### AlGaIn2As2N2 (P2): adjusting strain along [010] under uniaxial stress to reach a chosen volume per atom

The question here is which strain along [010] under uniaxial stress gives AlGaIn2As2N2 (P2) a volume per atom of 19.23 Å³, within 0.01 Å³. We calculate the volume per atom with PBE, using VASP. Our runs are limited to the settings -1.6, -0.8, 0, +0.8 and +1.6 %.

We begin with a run at 0 %, which gives 19.16 Å³. The current value is too low, and stretching a crystal usually gives it more volume. The next setting is therefore +0.8 %. It returns 19.20 Å³.

A linear estimate from the last two points puts the target at about +1.40 %. The closest setting available is +1.6 %, and it yields 19.24 Å³. Since the value is within the tolerance, the search ends.

To keep track of the steps, the table below sets out every run in the order in which it happens.

```
strain (%)	volume per atom (Å³)
0	19.16
0.8	19.20
1.6	19.24
```